Candidates are calculated one after another until one has a maximum gap near the Fermi level of 0.477 eV, within 0.060 eV. The pool holds 11 arsenic-doped crystals that contain tellurium. The method is r2SCAN in VASP 6.6.1. Each candidate has a distance to the site's neighbours from earlier calculations. These values are collected in the table.

| candidate | crystal structure | defect | mean distance to neighbours (Å) |
|---|---|---|---|
| Be4Te3Se | P-43m | As-doped, cell of 32 atoms | 2.23 |
| HgTe | zinc blende | As-doped, cell of 32 atoms | 2.83 |
| GeSn2Te2Se | P3m1 | As-doped, cell of 24 atoms | 3.02 |
| VAg3Te4 | P-43m | As-doped, cell of 32 atoms | 2.49 |
| Li2Cu2TeSe | P4mm | As-doped, cell of 24 atoms | 2.61 |
| NaAlTeS | Pmm2 | As-doped, cell of 32 atoms | 2.43 |
| MgCdTe2 | R3m | As-doped, +0.75% biaxial strain in the (0001) plane, cell of 28 atoms | 2.60 |
| LaCuTeO | P4/nmm | As-doped, cell of 32 atoms | 2.42 |
| Na2Ag2TeSe | P4mm | As-doped, cell of 24 atoms | 2.93 |
| Ge4Te3Se | Cm | As-doped, cell of 24 atoms | 2.83 |
| Cd3Te2Se | P3m1 | As-doped, cell of 36 atoms | 2.61 |

Earlier results for arsenic-doped crystals that contain tellurium show a trend. Those with a larger distance to the site's neighbours mostly have a smaller maximum gap near the Fermi level. This guides the choice of candidate.

The search starts with As-doped MgCdTe2. The result is 1.702 eV.

The target is lower. Hence As-doped GeSn2Te2Se is tried, whose distance to the site's neighbours is larger at 3.02 Å. Its value is 0.263 eV.

If the last two results are joined by a straight line, the target corresponds to a distance to the site's neighbours of roughly 2.96 Å. Among those not yet calculated, As-doped Na2Ag2TeSe (2.93 Å) is nearest, and the result is 0.487 eV.

This result meets the target of 0.477 eV. The search ends with this crystal.